### A search among crystals of three elements for a given maximum zone-centre phonon frequency without LO shift

Among 13 crystals of three elements, one with a maximum zone-centre phonon frequency without LO shift of 176.7 cm⁻¹, within 20.0 cm⁻¹, is sought. Calculations with PET-OMat-S in UPET are run one candidate at a time.

The table below shows the bulk modulus for each candidate. The values come from earlier calculations.

```json
[
  {"candidate": "CoNiRu2", "structure": "P3m1", "bulk modulus (GPa)": 229},
  {"candidate": "HfTi5Sn4", "structure": "P4/m", "bulk modulus (GPa)": 103},
  {"candidate": "IrMoO5", "structure": "Amm2", "bulk modulus (GPa)": 181},
  {"candidate": "In3BAs4", "structure": "Pm", "bulk modulus (GPa)": 55},
  {"candidate": "EuMnSb2", "structure": "I4/mmm", "bulk modulus (GPa)": 17},
  {"candidate": "MgTa11Si8", "structure": "P4/m", "bulk modulus (GPa)": 190},
  {"candidate": "In8P3N5", "structure": "P3m1", "bulk modulus (GPa)": 84},
  {"candidate": "Mn2Co2N", "structure": "P4/mmm", "bulk modulus (GPa)": 144},
  {"candidate": "VCr4N5", "structure": "R-3m", "bulk modulus (GPa)": 230},
  {"candidate": "RbBiTe2", "structure": "R-3m", "bulk modulus (GPa)": 24},
  {"candidate": "TaVN2", "structure": "Imm2", "bulk modulus (GPa)": 335},
  {"candidate": "Li2ZnSi3", "structure": "P3m1", "bulk modulus (GPa)": 66},
  {"candidate": "YPbBi2", "structure": "P4/mmm", "bulk modulus (GPa)": 48}
]
```

Earlier results for crystals of three elements show a trend. Those with a higher bulk modulus mostly have a higher maximum zone-centre phonon frequency without LO shift. We use this to guide the choice. In8P3N5 is the first candidate. It gives 509.3 cm⁻¹. The value exceeds the target. EuMnSb2, whose bulk modulus is lower at 17 GPa, is calculated next. It gives 180.6 cm⁻¹. This is the crystal we were looking for. No more candidates are needed.